### Crystals that contain titanium: which one has the wanted density

The target is a density of 7.98 g/cm³, with a tolerance of 0.20 g/cm³. There are 17 crystals that contain titanium to choose from. Each density comes from a MACE-MPA-0 calculation in MACE. The table below gives the known mean atomic mass of every candidate.

| candidate | structure | mean atomic mass (u) |
|---|---|---|
| TiSiO4 | P2_1/c | 23.3 |
| LiTi2BiO6 | P4/mmm | 40.8 |
| HfTi3Al2C2 | P3m1 | 50.0 |
| TiCuSn | P6_3mc | 76.7 |
| Ti4CoIr3Sb4 | P-43m | 109.5 |
| ZrTi2N3 | C2/c | 38.2 |
| HfTi3Si4 | Pm | 54.3 |
| Ti4O5 | I4/m | 30.2 |
| Ti5NiPb2B | Amm2 | 80.4 |
| SrTiO3 | I4/m | 36.7 |
| TiNbSiC | P4/mmm | 45.2 |
| Ti2Al6Co2NiCu | Pmm2 | 41.5 |
| Ti8CN3 | C222 | 36.4 |
| TiSnAs2Se2 | Imm2 | 79.1 |
| HfTiCN | P-6m2 | 63.1 |
| TiTaRu2 | P4/mmm | 107.7 |
| Sr2TiSnO6 | P4/m | 43.8 |

Among crystals that contain titanium, a higher mean atomic mass usually goes with a higher density. The search uses this to pick the next candidate.

Candidate one is TiNbSiC. Its calculated density is 5.57 g/cm³. This is too low. So a crystal with a higher mean atomic mass is next: TiCuSn, with 76.7 u. It gives 7.44 g/cm³. The linear estimate for the mean atomic mass is about 85.8 u. Of the remaining crystals, Ti5NiPb2B is closest, at 80.4 u. The value is 7.98 g/cm³. This crystal meets the target. No further candidates were checked.